# Search for the biaxial strain in the (001) plane at which Zr2HfTiSi4 (Pm) reaches a target volume per atom

At which biaxial strain in the (001) plane does the volume per atom of Zr2HfTiSi4 (Pm) reach 15.98 Å³, within 0.04 Å³? Calculations with PET-OMAD-S in UPET 0.3.1 answer this. No settings other than -3, -2, -1 and 0 % are available for runs.

At 0 % the result is 16.48 Å³.
The value so far is too high. Since stretching a crystal usually gives it more volume, the next run uses -1 %, which gives 16.24 Å³.
The last two runs, joined by a straight line, put the target at about -2.1 %. The run at -2 %, nearest available, gives 16.00 Å³.
This meets the target within the tolerance. The search ends after three runs.